We look for a crystal among 11 films that contain lanthanum with a density of states near the Fermi level of 0.35 states/eV per atom, to within 0.02 states/eV per atom. Each run covers one candidate, with PBE in VASP.

For each candidate, the mean nearest-neighbour distance from earlier calculations is listed below.

<table>
<tr><th>candidate</th><th>crystal structure</th><th>film</th><th>mean nearest-neighbour distance (Å)</th></tr>
<tr><td>LaSi(010)</td><td>Pnma</td><td>8.0 Å</td><td>2.7650</td></tr>
<tr><td>LaNi2As2(100)</td><td>P4/nmm</td><td>8.5 Å</td><td>2.4854</td></tr>
<tr><td>LaSe(001)</td><td>rock salt</td><td>9.2 Å</td><td>2.9646</td></tr>
<tr><td>LaSc2Se3(001)</td><td>–</td><td>9 Å, Sc at the surface</td><td>2.8242</td></tr>
<tr><td>LaC2(001)</td><td>I4/mmm</td><td>13.1 Å</td><td>1.7176</td></tr>
<tr><td>LaCo2SiGe(100)</td><td>I4mm</td><td>8.0 Å</td><td>2.3935</td></tr>
<tr><td>LaScPt6(111)</td><td>–</td><td>9 Å, La at the surface</td><td>2.8074</td></tr>
<tr><td>LaY(10-10)</td><td>R-3m</td><td>4.2 Å</td><td>3.4780</td></tr>
<tr><td>LaMgHg2(110)</td><td>Heusler</td><td>5.3 Å</td><td>3.1673</td></tr>
<tr><td>LaMn2Se3(001)</td><td>–</td><td>9 Å, Mn at the surface</td><td>2.7936</td></tr>
<tr><td>La2CuSi(110)</td><td>P4/mmm</td><td>7.7 Å</td><td>3.0578</td></tr>
</table>

Among films that contain lanthanum, a larger mean nearest-neighbour distance has mostly gone with a higher density of states near the Fermi level in earlier results, and the choice follows this.

Starting with LaScPt6(111), we obtain a density of states near the Fermi level of 0.90 states/eV per atom. Too high. We move to a smaller mean nearest-neighbour distance and take LaNi2As2(100) (2.4854 Å), which gives 0.71 states/eV per atom. Linear estimate from the last two results: mean nearest-neighbour distance about 1.8753 Å. Nearest remaining: LaC2(001), with 1.7176 Å, giving 0.35 states/eV per atom. This crystal is therefore the one looked for. Search complete after three runs.